Here the task was to find, among 14 crystals of two elements, a crystal with a longitudinal speed of sound of 5.128 km/s (tolerance 0.200 km/s). We worked through them one by one with SCAN calculations in VASP.

This was the mean atomic mass we already knew for each candidate:

\begin{tabular}{lr}
\hline
candidate & mean atomic mass (u) \\
\hline
SiSn (zinc blende) & 73.40 \\
PbTe (rock salt) & 167.40 \\
SnSe (rock salt) & 98.84 \\
AlSb (wurtzite) & 74.37 \\
CaPd (CsCl type) & 73.25 \\
AlAs (zinc blende) & 50.95 \\
GaAs (zinc blende) & 72.32 \\
PbSe (rock salt) & 143.09 \\
TiO2 (P4\_2/mnm) & 26.62 \\
ZrRu (CsCl type) & 96.15 \\
TaC (rock salt) & 96.48 \\
HfO2 (P4\_2/mnm) & 70.16 \\
LiF (rock salt) & 12.97 \\
InN (rock salt) & 64.41 \\
\hline
\end{tabular}

For crystals of two elements, earlier results suggested that when the mean atomic mass was higher, the longitudinal speed of sound was mostly lower. That steered the choice. The first candidate was AlAs, and its longitudinal speed of sound came out as 6.104 km/s. To bring the value down, the next pick had a higher mean atomic mass. It was SiSn, whose mean atomic mass was 73.40 u, and the result was 5.192 km/s. That result met the target, and we were done after two runs.